Selecting among crystals that contain lead by volume per atom

We seek, among 11 crystals that contain lead, a crystal whose volume per atom is 12.1 Å³, to within 0.7 Å³. Candidates are calculated one after another with optB88-vdW in SIESTA. The table below lists the mean atomic masses of the candidates, which are already known.

| candidate | structure | mean atomic mass (u) |
|---|---|---|
| Zn2PbO4 | Cmmm | 57 |
| SnPbCl6 | P312 | 67 |
| SnPbO3 | cubic perovskite | 75 |
| ZnPb2Se3 | I4/mmm | 119 |
| TiSnPb2O6 | Fm-3m | 68 |
| PbSe | Cmcm | 143 |
| Si3Ge4SnPbC | Cm | 71 |
| SrTi2PbO6 | P4/mmm | 49 |
| Sn2Pb4Sb2O13 | Imm2 | 72 |
| Si3Ge4Pb2C | Cm | 80 |
| GePbP2 | I-42d | 85 |

The choice is guided by a trend seen in earlier results for crystals that contain lead. In these, the volume per atom is mostly larger where the mean atomic mass is higher.

A first calculation for ZnPb2Se3 gives a volume per atom of 27.1 Å³. The result exceeds the target. We therefore turn to Zn2PbO4, whose mean atomic mass of 57 u is lower. Its value is 13.2 Å³. Through the two latest results we draw a straight line, which meets the target near a mean atomic mass of 52 u. We take SrTi2PbO6, with 49 u, and obtain 12.3 Å³. With this result the target is met within the tolerance. This crystal is the answer, and the search took three runs.